I want the strain along [001] under uniaxial stress at which Zr2HfTiSi4 (Pm) has a density of 6.357 g/cm³, to within 0.007 g/cm³. The runs are PET-OMat-S calculations in UPET. The settings available to me are -2, -1, 0, +1 and +2 %, and no others.

First run at 0 %: 6.387 g/cm³. Stretching a crystal usually lowers its density. With the current value too high, that points me to +1 %, and the run there gives 6.352 g/cm³. That is inside the tolerance, and I need no further runs. For exactly 6.357 g/cm³, interpolation between the runs gives a setting of about +0.86 %.